### On the biaxial strain in the (111) plane required for a prescribed density of NiSe2 (Pa-3)

We determine the biaxial strain in the (111) plane at which the density of NiSe2 (Pa-3) reaches 7.132 g/cm³ to within 0.020 g/cm³, using PBEsol calculations performed with VASP. Calculations could be carried out only at -3, -1.5, 0, +1.5 and +3 %.

A first calculation is made at 0 %, giving 7.251 g/cm³.

The current value is too high. As stretching a crystal usually lowers its density, the appropriate next setting is +3 %, for which the calculation returned 7.012 g/cm³.

The straight line through the preceding two runs meets the target at roughly +1.5 %. At the nearest available setting, +1.5 %, the result is 7.130 g/cm³.

The value thus meets the target of 7.132 g/cm³ within the stated tolerance, and the search ends here after three runs.